The mean nearest-neighbour distance of MgGa2SiO6 (P-6m2) should come to 1.831 Å, within 0.001 Å. I search over the pressure, with PBE in Quantum ESPRESSO. The available settings are 0, 1.5, 3 and 4.5 GPa, and nothing in between.

First run, at 0 GPa: 1.835 Å. So far the result is too high. I know that pressure usually brings the atoms closer together. That points to 1.5 GPa, and there I got 1.832 Å. This result is within the tolerance, so no further runs are needed.